I search for the biaxial strain in the (0001) plane that brings the volume per atom of Nb2C (CdI2 type) to 14.34 Å³ ± 0.02 Å³, calculating with PBE in Quantum ESPRESSO. Runs are available at 0, +0.8, +1.6 and +2.4 % and at no other settings.

Run one, at 0 %: 14.18 Å³. So far the result is too low. Because stretching a crystal usually gives it more volume, the next run used +1.6 %. It gives 14.50 Å³. A linear estimate from the two latest runs gives about +0.80 %. The closest setting I can use is +0.8 %. It gives 14.34 Å³. The value is close enough to 14.34 Å³, so I end the search after three runs.